I want to know at which biaxial strain in the (0001) plane the volume per atom of SnS2 (CdI2 type) reaches 22.101 Å³, within 0.040 Å³. I answer this with PBE+D3(BJ) calculations in VASP 6.6.1. The available runs cover -1.6, -0.8, 0, +0.8 and +1.6 % and nothing in between.

At +1.6 % the result is 22.890 Å³. At this point the value was too high, and it is known that stretching a crystal usually gives it more volume. Following that, I tried 0 %, which gave 22.513 Å³. A straight line through the last two runs reaches the target at about −1.75 %. The nearest setting available is −1.6 %, which gives 22.091 Å³. That is close enough, so no further runs were needed.